The birefringence of ScAlInN3 (P3m1) as a function of biaxial strain in the (0001) plane

At which biaxial strain in the (0001) plane does the birefringence of ScAlInN3 (P3m1) come to -0.014, within 0.002? We answer this with calculations using PBEsol in VASP 6.6.1. The settings available for the runs were -1, -0.5, 0, +0.5 and +1 %, and no others.

We start at -1 %, which gives 0.012. Because the starting setting was already at the edge of the range, a result that is too high leaves the search with only one direction to move in. Trying 0 % next gives -0.004.

From the last two runs, a linear estimate gives about +0.62 %. We take the nearest available setting, +0.5 %, and obtain -0.014. With this result inside the tolerance, we can stop the search.